Calculations with PBE in CP2K 2026.2 are used to find the strain along [010] under uniaxial stress at which the transverse strain of TiW (Cmmm) equals -0.495 % within 0.100 %. Runs are restricted to -3, -1.5, +1.5 and +3 %, and the search is confined to these settings.

A first run at +3 % yields -1.035 %. It is known that a crystal that is stretched in one direction usually shrinks across it. Because the current value is too low, the next run used -1.5 % and obtained 0.521 %.

A straight line through the last two runs reaches the target at about +1.4 %. The nearest available setting, +1.5 %, gives -0.508 %. That result is within the tolerance, and the search stops after three runs.